To find which of 10 crystals that contain germanium has a cohesive energy of 5.9 eV/atom within 0.1 eV/atom, we run RPA@HF calculations in VASP 6.6.1, one candidate at a time. The structures used here come from a prior relaxation with r2SCAN.

The candidates and their known mean atomic mass are as follows.

```
candidate  structure  mean atomic mass (u)
Cd2SiGeN4        I-4                 47.70
Si4GeC5         P3m1                 24.50
Ca2SiGeO6      Fm-3m                 27.69
AgGeBO4          I-4                 36.47
Sr2SiGeO6      Fm-3m                 37.19
Sr2SiGeN4        I-4                 41.50
Ca2SiGeN4        I-4                 29.61
Ba2SiGeN4        I-4                 53.93
Mg2SiGeN4        I-4                 25.67
ZnGeO3           R3c                 37.20
```

Looking at earlier results for crystals that contain germanium, a higher mean atomic mass usually comes with a lower cohesive energy. The search makes use of this.

The first candidate is AgGeBO4, with a cohesive energy of 4.8 eV/atom. Too low, so a lower mean atomic mass is called for. The next choice is Si4GeC5, at 24.50 u, and it yields 5.9 eV/atom. That makes it the crystal the search was after, and it ends after two runs.